**Screening crystals of space group I-42m by maximum zone-centre phonon frequency without LO shift**

We look for the crystal among 9 crystals of space group I-42m whose maximum zone-centre phonon frequency without LO shift is 717.45 cm⁻¹, within 20.00 cm⁻¹, and calculate the maximum zone-centre phonon frequency without LO shift of one candidate at a time with MACE-MPA-0 in MACE.

Earlier calculations supply the volume per atom for all candidates, and the table below lists them.

```
candidate	volume per atom (Å³)
ZnBeSi2As4	20.78
HfAl2PbO6	10.71
Ga3AlAs4	23.58
Cu2HgSiSe4	23.39
BaZrAl2O6	11.15
GaCu2BS4	16.60
HfSn3Se8	26.16
BaHfAl2O6	11.11
BaTiAl2O6	11.10
```

Among crystals of space group I-42m, a larger volume per atom mostly goes with a lower maximum zone-centre phonon frequency without LO shift, as earlier results show. The search uses this to pick candidates. The first candidate is HfSn3Se8, and its maximum zone-centre phonon frequency without LO shift is 184.56 cm⁻¹. That is too low, so the next candidate has a smaller volume per atom: HfAl2PbO6, at 10.71 Å³. It gives 709.98 cm⁻¹. This meets the target of 717.45 cm⁻¹, so this crystal is the one sought.